The Debye temperature of AlP (zinc blende) is to be brought to 447 K, within 8 K. The required share of Al replaced by In is found by runs with SevenNet-0, done in SevenNet 0.13.0. Runs are possible only at 0, 25, 50, 75 and 100 %.

The first run is made at 75 %. It gives 299 K.
This is too low. From one run, the direction is not known. So a second run is made at 50 %. It gives 341 K.
The last step went the right way, but not far enough. So 0 % is tried, further on. It gives 443 K.
The tolerance is met, so no further runs are needed.

The table below lists each run from the text above. The order is that in which the runs were made.

\begin{tabular}{lr}
\hline
share replaced (\%) & elastic Debye temperature (K) \\
\hline
75 & 299 \\
50 & 341 \\
0 & 443 \\
\hline
\end{tabular}